Calculations with PBE in GPAW 26.7.0 were used to locate the pressure at which the volume per atom of SnAsF (half-Heusler) came to 18.9 Å³, within 0.1 Å³. Only the settings 0, 1.5, 3 and 6 GPa were available for the calculations.

At 0 GPa, the initial run resulted in 20.1 Å³.
The next step followed from the fact that pressure lowers the volume per atom. Given that the value so far was too high, 1.5 GPa was evaluated and produced 19.7 Å³.
The previous step moved toward the target without reaching it. A run further along, at 3 GPa, yielded 19.3 Å³.
The last step went in the right direction but not far enough, so the next run was made further on, at 6 GPa. It gave 18.7 Å³.
The results for 3 GPa and 6 GPa, adjacent among the available settings, enclosed the target of 18.9 Å³, but both missed the tolerance. With 18.7 Å³, 6 GPa was the closer of the two. A linear estimate between them located the target near 5.0 GPa.

The runs described above were made in the order shown below.

| pressure (GPa) | volume per atom (Å³) |
|---|---|
| 0 | 20.1 |
| 1.5 | 19.7 |
| 3 | 19.3 |
| 6 | 18.7 |